The goal is a uniaxial stress of 0.83 GPa for Co3PdPt2 (P4/mmm), within 0.20 GPa. We change the strain along [110] under uniaxial stress and calculate the uniaxial stress with SevenNet-l3i5, using SevenNet. Only the settings -1.6, -0.8, +0.8 and +1.6 % can be used for the runs.

We start at -1.6 %. The result is -1.80 GPa. The current value is too low. Because more stretching needs more tensile stress, the next setting is +0.8 %. This run gives 0.97 GPa.

This is within the tolerance, so the search ends. By interpolation between the runs, the value 0.83 GPa lies at about +0.679 %.